At which strain along [100] under uniaxial stress does the transverse strain of ScBiO3 (Pnma) come to 1.0 %, within 0.1 %? We answer this with calculations using SevenNet-l3i5 in SevenNet 0.13.0. Only the settings -3, -1.5, +1.5 and +3 % were available for the calculations.

We start at +3 %, which gives -0.9 %. The value so far is too low. Since a crystal that is stretched in one direction usually shrinks across it, the next setting should lie on the side that corrects this, so we try +1.5 %, which gives -0.5 %.

The straight line through the last two points meets the target at roughly -4.1 %. At -3 %, the closest available setting, the result is 1.0 %. That is close enough to the target of 1.0 %, and the search stops after three runs.